## Choosing from crystals that contain mercury by minimum direct gap

I looked for a crystal among 14 crystals that contain mercury with a minimum direct gap of 2.082 eV within 0.070 eV, calculating one candidate at a time with PBE0 in VASP 6.6.1. Structure relaxation was done earlier, with r2SCAN. Each candidate's mean atomic mass is known beforehand and listed here.

| candidate | mean atomic mass (u) |
|---|---|
| Hg6Se5S (R3) | 135.9 |
| CdHg2Se2S (Imm2) | 117.3 |
| HgTe (zinc blende) | 164.1 |
| CdHg4Se5 (Imm2) | 131.0 |
| Na4HgSb2 (R-3m) | 76.6 |
| Na4HgP2 (R-3m) | 50.6 |
| Cu2HgGeS4 (I-42m) | 66.1 |
| HgS (wurtzite) | 116.3 |
| Na4HgAs2 (R-3m) | 63.2 |
| MgHgSe2 (R3m) | 95.7 |
| Hg6TeSeS4 (P3m1) | 128.2 |
| Mg2BeCd2HgSe6 (Pm) | 79.7 |
| CdHgTeS (Pmm2) | 118.2 |
| Hg5SeS4 (I-4m2) | 121.0 |

In earlier results for crystals that contain mercury, the minimum direct gap was mostly smaller where the mean atomic mass was higher. I took this as the guide for the search.

I started with Cu2HgGeS4. Its minimum direct gap comes out as 1.766 eV. The result is below the target, so I took Na4HgP2, with a lower mean atomic mass of 50.6 u. It gives 2.459 eV. A straight line through the last two results puts the target at a mean atomic mass of about 59.0 u. Of those left, Na4HgAs2 comes nearest (63.2 u), and it gives 2.012 eV. So this crystal is the one that was wanted, and no further candidates need to be checked.